### Finding the share of As replaced by P that gives Al4SbAs3 (Amm2) a chosen lattice parameter c

At which share of As replaced by P does the lattice parameter c of Al4SbAs3 (Amm2) reach 11.548 Å, within 0.010 Å? We answer this with PET-MAD-S 1.6 calculations in UPET 0.3.1. We can run the calculation only at 0, 33.3, 66.7 and 100 %.

The first run, at 66.7 %, gives 11.466 Å. Too low a value and only one run leave the direction open. A second calculation at 100 % returns 11.360 Å. From a linear estimate through the last two points, the target lies at about 41 %. At 33.3 %, the closest available setting, the calculation gives 11.554 Å. This lies within the tolerance, and the search ends after three runs.

The table that follows records each of these runs, arranged in the order in which they took place.

\begin{tabular}{lr}
\hline
share replaced (\%) & c (Å) \\
\hline
66.7 & 11.466 \\
100 & 11.360 \\
33.3 & 11.554 \\
\hline
\end{tabular}